Among 13 crystals that contain nitrogen, the workflow seeks one with a density of states near the Fermi level within 0.020 states/eV per atom of 0.430 states/eV per atom, calculating the density of states near the Fermi level with PBE in the unnamed code for one candidate at a time.

The mean nearest-neighbour distance of every candidate is known from earlier calculations and is listed below.

| candidate | mean nearest-neighbour distance (Å) |
|---|---|
| Al2Ga2As3N (R3m) | 2.288 |
| ZrTi3CrN5 (I4mm) | 2.075 |
| Ta6C2N (P312) | 2.176 |
| HfTiCN (R3m) | 2.209 |
| Ti4MoCN4 (Imm2) | 2.125 |
| TiTa2NbN4 (R3m) | 2.173 |
| AlIn2As2N (Imm2) | 2.352 |
| NbCr2CN2 (P3m1) | 2.073 |
| TiNb2N3 (Immm) | 2.150 |
| Mn3GaN (Pm-3m) | 2.041 |
| Ti2Nb3N5 (R-3m) | 2.158 |
| NbVN2 (P4/mmm) | 2.143 |
| ZrN (NiAs type) | 2.299 |

Earlier results for crystals that contain nitrogen indicate that those with a larger mean nearest-neighbour distance mostly have a lower density of states near the Fermi level, and the search uses this.

The search starts with Ti4MoCN4, whose density of states near the Fermi level comes out as 0.460 states/eV per atom. Since the value is too high, the next candidate is NbVN2, whose mean nearest-neighbour distance is larger (2.143 Å). Result: 0.719 states/eV per atom. Against the rule of thumb, NbVN2 moved the result away from the target. Mean nearest-neighbour distance alone does not decide, and the search goes on. Next, with a larger mean nearest-neighbour distance: Al2Ga2As3N (2.288 Å), giving 0.078 states/eV per atom. The linear estimate from the last two results is a mean nearest-neighbour distance of about 2.208 Å. The closest candidate left is HfTiCN, at 2.209 Å, which gives 0.311 states/eV per atom. The last two results give a linear estimate of about 2.169 Å for the mean nearest-neighbour distance, so TiTa2NbN4, at 2.173 Å, is next. It gives 0.442 states/eV per atom. This crystal is the match, found after five runs.